# Zinc-doped crystals: selection by substitution energy

The search covers 14 zinc-doped crystals, with the goal of a substitution energy of 0.8 eV to within 0.1 eV. Candidates are calculated one by one with MACE-MPA-0 as implemented in MACE 0.3.16.

Earlier calculations give the change in volume per atom of each candidate, as listed in the following table.

| candidate | crystal structure | defect | change in volume (%) |
|---|---|---|---|
| Mg5Al3 | Amm2 | Zn-doped, cell of 64 atoms | −0.13 |
| LaAlSi | I4_1md | Zn-doped, cell of 30 atoms | 0.66 |
| Fe9Co7 | Pm-3m | Zn-doped, cell of 32 atoms | 0.69 |
| Al5Mo | P6_322 | Zn-doped, cell of 36 atoms | −0.24 |
| CdAs2 | I4_122 | Zn-doped, cell of 24 atoms | −1.61 |
| PdIrGe | P4/nmm | Zn-doped, cell of 24 atoms | 0.29 |
| Ga3Pt5 | Cmmm | Zn-doped, cell of 32 atoms | −0.21 |
| BaMgAgGe2 | I-4m2 | Zn-doped, cell of 45 atoms | 0.16 |
| InAlN2 | Cm | Zn-doped, cell of 36 atoms | 1.14 |
| InIr3 | Cu3Au type | Zn-doped, cell of 32 atoms | −1.05 |
| Al3Ru2 | I4/mmm | Zn-doped, cell of 25 atoms | 0.23 |
| AlCuRu | half-Heusler | Zn-doped, cell of 24 atoms | 0.09 |
| CdSiAs2 | I-42d | Zn-doped, cell of 32 atoms | −1.17 |
| ScAlIn2O6 | R3 | Zn-doped, cell of 40 atoms | 2.05 |

The choice is guided by earlier results for zinc-doped crystals, in which a larger change in volume per atom was mostly accompanied by a higher substitution energy.

Starting with Zn-doped Mg5Al3, the search obtains a substitution energy of −0.1 eV. Because the last result is too low, the search moves to a crystal with a larger change in volume per atom, namely Zn-doped PdIrGe (0.29 %). The result is −0.3 eV. The result for Zn-doped PdIrGe moved away from the target, against the rule of thumb, so the change in volume per atom is not the only factor that matters. The search continues. Since the result is below the target, a crystal with a larger change in volume per atom is chosen next. This is Zn-doped Fe9Co7, whose change in volume per atom is 0.69 %, and its result is 0.7 eV. That result is within the tolerance, so this is the crystal that was sought.